Which of 9 crystals that contain mercury has a band gap of 1.176 eV, within 0.050 eV? We calculate the band gap for one candidate at a time with HISS in the unnamed plane-wave code. All calculations start from structures that had already been relaxed with r2SCAN. The mean atomic mass is already known for each candidate and is listed below.

| candidate | mean atomic mass (u) |
|---|---|
| MgHg2S3 (Imm2) | 86.9 |
| Zn2CdHgTe4 (R3m) | 119.3 |
| ZnHgSe2 (Pmn2_1) | 106.0 |
| Zn2CdHgS4 (R3m) | 71.5 |
| HgSnPb2Te4 (P2/m) | 155.5 |
| Zn2CdHgSe4 (R3m) | 95.0 |
| BeHg2S3 (Imm2) | 84.4 |
| CdHg2S3 (Imm2) | 101.6 |
| Cu2HgSnSe4 (I-42m) | 95.3 |

For crystals that contain mercury, a higher mean atomic mass has mostly gone along with a smaller band gap in earlier results. That trend guides which candidate to try. We begin with Zn2CdHgS4, whose band gap comes out as 2.078 eV. Since the result is above the target, the next candidate should have a higher mean atomic mass. We pick CdHg2S3 (101.6 u), which gives 1.331 eV. A linear estimate through the two most recent results gives a mean atomic mass of about 107.8 u. Of the candidates still available, ZnHgSe2 lies nearest at 106.0 u, and its result is 1.210 eV. So this crystal is the one sought, found in three runs.